Volume per atom of NaLiTaNbO6 (R3) as a function of biaxial strain in the (11-20) plane

Aim: to find the biaxial strain in the (11-20) plane at which the volume per atom of NaLiTaNbO6 (R3) reaches 11.28 Å³, within 0.05 Å³. Method: PBE calculations in VASP. Calculations can be carried out at the following settings only: -3, -1.5, 0, +1.5 and +3 %.

Starting at 0 %, the calculation yields 11.75 Å³. At this stage the result is too high, and stretching a crystal usually gives it more volume. Setting −1.5 % is therefore run next. It gives 11.50 Å³. A straight line through the last two runs reaches the target at about −2.8 %. The nearest available setting is −3 %, which gives 11.26 Å³. This is within the tolerance, and the search ends.